Our aim is to find the biaxial strain in the (0001) plane at which ZnPbNCl (P3m1) has a band gap of 1.32 eV, within 0.01 eV. To this end we carry out a series of LDA calculations in GPAW. The geometries entering these calculations come from a prior relaxation with rev-vdW-DF2. Here the choice is limited: a run can be performed at -3, -1.5, 0, +1.5 and +3 %, and at no other setting.

We begin at 0 %, where the calculation yields 1.26 eV. Since the result is too low and one point does not reveal the direction, we try +1.5 % next and obtain 1.21 eV. Fitting a straight line to the last two points, we expect the target at about -1.8 %, so the next run is at -1.5 %, the nearest available setting. It yields 1.32 eV. At -1.5 % we have 1.32 eV, close enough to 1.32 eV, and the search is complete after three runs.